**Maximum zone-centre phonon frequency without LO shift search among crystals that contain gallium**

Candidates: 10 crystals that contain gallium. Target maximum zone-centre phonon frequency without LO shift 334 cm⁻¹ ± 20 cm⁻¹. One calculation per candidate, SevenNet-l3i5, SevenNet.

Earlier calculations give the following bulk modulus for the candidates.

```
candidate	structure	bulk modulus (GPa)
Al2GaSb2As	Cm	51.46
Lu2AlGaO6	Cm	115.77
Sc2GaInSe6	R3	35.50
Ga5InAs6	P31m	54.09
Ga7As5N2	R3m	66.22
Al2Ga4P3N3	P3m1	95.88
HfGa2Cu2SnO8	Imm2	153.10
Ga5As2P3	R3m	65.89
VGaSi2O8	I-4m2	218.31
Mg2GaInO5	P6_3/mmc	133.51
```

Guide for the search: in earlier results for crystals that contain gallium, maximum zone-centre phonon frequency without LO shift mostly rises with bulk modulus, a higher bulk modulus going with a higher maximum zone-centre phonon frequency without LO shift.

Began with HfGa2Cu2SnO8, which gives 685 cm⁻¹. Too high, so the search moves to a lower bulk modulus. Ga7As5N2, with 66.22 GPa, gives 466 cm⁻¹. Above target, so lower bulk modulus next: Sc2GaInSe6, bulk modulus 35.50 GPa, gives 234 cm⁻¹. Linear estimate puts the bulk modulus at about 48.74 GPa, so Al2GaSb2As (51.46 GPa) is next. It gives 325 cm⁻¹. This crystal fits. No further candidates checked.